For Ta3WC4 (R-3m), the mean nearest-neighbour distance depends on the strain along [0001] under uniaxial stress. Using PBEsol in VASP, we search for the strain along [0001] under uniaxial stress that gives 2.1969 Å, within 0.0006 Å. Consider only -2, -1, 0, +1 and +2 %, since runs at any other setting are not possible here.

We begin at 0 % and obtain 2.2020 Å.

With the value too high, the next setting is chosen on the side indicated by the fact that stretching a crystal usually moves its atoms apart. This is -1 %, and the result is 2.1993 Å.

Drawing a straight line through the last two results puts the target near -1.9 %. The closest setting available is -2 %. It gives 2.1970 Å.

This meets the target of 2.1969 Å within the tolerance. The search ends after three runs.